## The mean nearest-neighbour distance of Si7Sn (Pm) as a function of biaxial strain in the (001) plane

At which biaxial strain in the (001) plane does the mean nearest-neighbour distance of Si7Sn (Pm) come to 2.374 Å, to within 0.001 Å? This question is addressed through PET-MAD-S 1.6 calculations carried out in UPET. The runs are restricted to -1.5, -1, -0.5 and 0 %, and no other settings are available.

The initial run was made at 0 % and produced 2.382 Å. Because stretching a crystal usually moves its atoms apart, a value that is too high indicates which side of the range to pursue. The run at -1 % was chosen on that basis and yields 2.374 Å. The search is therefore complete, having required two runs in total.